Lattice parameter c of TaNbC (P3m1) as a function of share of Nb replaced by Hf, and where it meets the target

We want to know at which share of Nb replaced by Hf the lattice parameter c of TaNbC (P3m1) comes to 4.975 Å, give or take 0.002 Å. The calculations were done with PBE in VASP. I should say that runs are possible at 0, 11.11, 16.67 and 25 % and at nothing in between.

Starting at 16.67 %, the result was 5.003 Å. This is above the target, but a single run doesn't show which way to move. A second run at 11.11 % gave 4.992 Å. Drawing a straight line through the last two results puts the target at roughly 2.5 %. The closest setting I could use was 0 %, and it gave 4.975 Å. That meets the target within the tolerance, so there was no need to go further. In all, the search used three runs.

The table below lists every run from the steps above, in the order they were done.

```
share replaced (%)	c (Å)
16.67	5.003
11.11	4.992
0	4.975
```